## Selecting among crystals that contain tellurium a crystal with a chosen minimum direct gap

Our question is which of 8 crystals that contain tellurium has a minimum direct gap equal to 1.90 eV, within a tolerance of 0.07 eV. We answer it by calculating one candidate at a time, with HSE06 in VASP 6.6.1. The following table gives the formation energy for every candidate. These values were obtained in earlier calculations.

| candidate | structure | formation energy (eV/atom) |
|---|---|---|
| In4GeP2Te | I-42m | −0.24 |
| AlCd2CuTe4 | I-42m | −0.54 |
| ScRhTe | half-Heusler | −1.37 |
| MgCd2Te3 | P3m1 | −0.73 |
| MgZn2Te3 | P3m1 | −0.74 |
| MgAg2GeTe4 | I-42m | −0.37 |
| MgHg2Te3 | P3m1 | −0.52 |
| KLiMgTe2 | I-4m2 | −1.17 |

Earlier results for crystals that contain tellurium show that those with a higher formation energy mostly have a smaller minimum direct gap. We use this trend to guide our choice.

To begin with, we calculate AlCd2CuTe4 and find a minimum direct gap of 1.79 eV.

Because this is too low, the next run is for MgCd2Te3, a crystal with a lower formation energy (−0.73 eV/atom). It yields 1.91 eV.

This crystal meets the target within the tolerance, which concludes the search.